**Finding a target transverse speed of sound among crystals of space group I4/mmm**

Which of the 10 crystals of space group I4/mmm reaches a transverse speed of sound of 2.007 km/s, within 0.100 km/s? The candidates are calculated in turn with PET-OMat-S, using UPET. The table below lists the mean nearest-neighbour distance of every candidate, taken from earlier calculations.

| candidate | mean nearest-neighbour distance (Å) |
|---|---|
| Co6W | 2.476 |
| Li6VBr4Cl4 | 2.582 |
| WGe2 | 2.695 |
| NiAgRh2 | 2.686 |
| HfTa2C3 | 2.243 |
| HfBe12 | 2.179 |
| Sn | 3.332 |
| ZrBe12 | 2.185 |
| Nb8Ru | 2.815 |
| Cu2Ir | 2.583 |

For crystals of space group I4/mmm, earlier results indicate that a larger mean nearest-neighbour distance mostly goes with a lower transverse speed of sound, and the choice of candidates is guided by this. The search opens with Sn. Its transverse speed of sound is 1.019 km/s. The value is below the target, which points to a smaller mean nearest-neighbour distance. Accordingly, Nb8Ru (mean nearest-neighbour distance 2.815 Å) is calculated and gives 2.070 km/s. With this value the target of 2.007 km/s is met within the tolerance, and this crystal is taken as the one sought.